**The biaxial strain in the (111) plane at which GaAs (zinc blende) reaches a target volume per atom**

Calculations with r2SCAN+rVV10 in VASP 6.6.1 were used to find the biaxial strain in the (111) plane at which GaAs (zinc blende) has a volume per atom of 21.02 Å³, within 0.08 Å³. Calculations are available only at -4.5, -3, -1.5 and 0 %.

The initial run at 0 % resulted in 22.53 Å³. So far the result is too high. It is known that stretching a crystal usually gives it more volume. The search therefore moves to −3 %. There the value is 21.51 Å³.

Drawing a straight line through the last two results gives about −4.4 % for the target. The closest setting available, −4.5 %, gave 21.00 Å³. This lies within the tolerance of the target value. No further runs are needed.